How the biaxial strain in its plane sets the mean nearest-neighbour distance of GeSe (single layer)

We want to find the biaxial strain in its plane at which the mean nearest-neighbour distance of GeSe (single layer) reaches 2.4843 Å, within 0.0010 Å. To answer this, we run LDA calculations in VASP 6.6.1. Keep in mind that runs are possible at -3, -1.5, 0, +1.5 and +3 % and at no other settings.

We begin at -1.5 %, which gives 2.4988 Å. We are too high so far, but one point alone does not show the direction. A run at -3 % gives 2.5053 Å. By a linear estimate through the last two runs, the target lies near +1.8 %. The run at +1.5 %, the nearest available setting, gives 2.4881 Å. If we draw a straight line through the last two results, it meets the target near +2.5 %. We therefore run at +3 %, the closest available setting, and obtain 2.4838 Å. Since this falls within the tolerance, the search ends after four runs.